## The thickness of a hydrogen-capped film with (110) faces at which SiGe (zinc blende) reaches a given electron affinity

Using LDA in GPAW, we look for the thickness of a hydrogen-capped film with (110) faces that gives SiGe (zinc blende) an electron affinity of 3.334 eV, within 0.030 eV. Before these calculations were made, the structures were relaxed with PBEsol, a different method. Only a discrete set of settings can be examined here, namely 3.9, 5.9, 7.8 and 9.8 Å.

The search starts at 3.9 Å, where the calculation gives 2.821 eV. Because the opening run used a setting at the end of the range and fell short, every remaining candidate lies on a single side of it. We take 7.8 Å next and obtain 3.329 eV. This lies within the tolerance of the target, so the search ends after two runs.